The aim is to find, among 9 films with (10-10) faces, one with a surface energy of 3.801 J/m² (tolerance 0.080 J/m²). Each candidate is calculated in turn with PBE in VASP 6.6.1.

Below are the mean nearest-neighbour distances of the candidates, as found in earlier calculations.

| candidate | crystal structure | film | mean nearest-neighbour distance (Å) |
|---|---|---|---|
| LaZnNi(10-10) | P-62m | 18.9 Å | 2.73 |
| AuPdSn2(10-10) | P-3m1 | 14.7 Å | 2.76 |
| Ni(10-10) | hcp | 12.9 Å | 2.45 |
| Hf2TiN3(10-10) | P-3m1 | 8.2 Å | 2.09 |
| InCd3(10-10) | R-3m | 4.8 Å | 3.07 |
| TiVC2(10-10) | R-3m | 4.3 Å | 1.96 |
| AgPt(10-10) | R-3m | 4.9 Å | 2.71 |
| Zr2NbN3(10-10) | P-3m1 | 11.1 Å | 2.15 |
| InN(10-10) | wurtzite | 12.4 Å | 2.13 |

For films with (10-10) faces, earlier results mostly pair a larger mean nearest-neighbour distance with a lower surface energy, and this guides the search. The search begins with LaZnNi(10-10), at 1.127 J/m². Since the value is too low, we pick TiVC2(10-10) with its smaller mean nearest-neighbour distance (1.96 Å) and obtain 3.794 J/m². The result is within tolerance, so this is the crystal sought, and the search ends after two runs.